We look for the strain along [001] under uniaxial stress that gives Mg3AsP (Cmme) a band gap of 1.227 eV, within 0.009 eV. Each run is an HSE06 calculation in VASP. We did not relax the structures with the same method. The relaxation was done before, with PBEsol. Pick the setting from this list: -2.4, -1.2, 0, +1.2 and +2.4 %. Other values cannot be run.

Run 1 is at +2.4 %. We get 1.038 eV. The result of the first run, at an end setting, is too low. This leaves settings on one side only. So +1.2 % is the next choice. It gives 1.085 eV.

A linear estimate from the last two runs gives about −2.4 %. The nearest setting available is −2.4 %. There we get 1.224 eV. The result is within the tolerance. The search is done.